Picking one of the crystals of space group Cm by its mean nearest-neighbour distance

The question was which of 13 crystals of space group Cm had a mean nearest-neighbour distance of 1.969 Å, within 0.040 Å. We calculated the mean nearest-neighbour distance one candidate at a time, with PBEsol in VASP.

Each candidate came with a known mean atomic mass, shown below.

| candidate | mean atomic mass (u) |
|---|---|
| ZrTaNb4N6 | 61 |
| Sc2Al2GaInN6 | 34 |
| TaV3B4 | 47 |
| TaAg2Pt2 | 157 |
| TaNbBiAs | 139 |
| TiMoH | 48 |
| GaSn11 | 115 |
| Al2Ga2PN3 | 33 |
| Al4Te2SeS | 59 |
| TaNb2Al7Co2 | 56 |
| Cs3Bi7Se12 | 128 |
| Al2Ga4SbAs5 | 69 |
| Ni7PtSiGe7 | 71 |

The choice followed earlier results for crystals of space group Cm. In these, the mean nearest-neighbour distance was mostly larger where the mean atomic mass was higher.

The search began with Cs3Bi7Se12, which gave 2.943 Å. Above the target. A crystal with a lower mean atomic mass was needed. We took Al2Ga2PN3 (33 u), which gave 1.981 Å. This was the one. It met the target of 1.969 Å, and the search ended after two runs.